The biaxial strain in the (100) plane at which SrRuO3 (C2/m) reaches a given density

The runs below search for the biaxial strain in the (100) plane that gives SrRuO3 (C2/m) a density of 5.925 g/cm³, allowing 0.005 g/cm³ either way. They were done with PBE in VASP 6.6.1. The settings covered by the runs are -2, -1, 0, +1 and +2 %. No other settings can be checked with this data.

At -1 %, the first calculation gives 5.998 g/cm³. We know that stretching a crystal usually lowers its density. With the value so far too high, the next run is placed at +1 %. It gives 5.959 g/cm³. From a straight line through the last two points, the target lies at about +2.7 %. The run at +2 %, which is closest to that, gives 5.923 g/cm³. The result is within the tolerance, so the search stops here.